### A screen of single layers by electron affinity

The aim is to find, among 15 single layers, a crystal with an electron affinity of 3.60 eV within 0.06 eV. Candidates are calculated one after another with PBE in GPAW. The structures used here come from an earlier relaxation with PBE+D3(BJ).

Earlier calculations give the band gap for every candidate, as shown in the table.

```
candidate  band gap (eV)
NiBr2                0.8
MnPbI2Cl2            2.2
HfPt3Se8             0.6
BiSbSe2I2            1.5
SnSe2                0.8
WMoO4                1.2
BiSbTe3              0.9
CdCl2                3.9
HfBrN                2.1
CrSiTe3              0.4
Sb2Se3               0.9
CaHBr                4.2
WS2                  1.9
BiSbSe3              0.7
GaS                  2.5
```

Among single layers, a larger band gap mostly goes with a smaller electron affinity, according to earlier results. The search uses this to choose the next candidate. For HfPt3Se8, the first candidate, the calculated electron affinity is 4.51 eV. To bring the value down, the search moves to a larger band gap. With 2.2 eV, MnPbI2Cl2 is chosen, and it gives 3.58 eV. This crystal meets the target within the tolerance, which ends the search after two runs.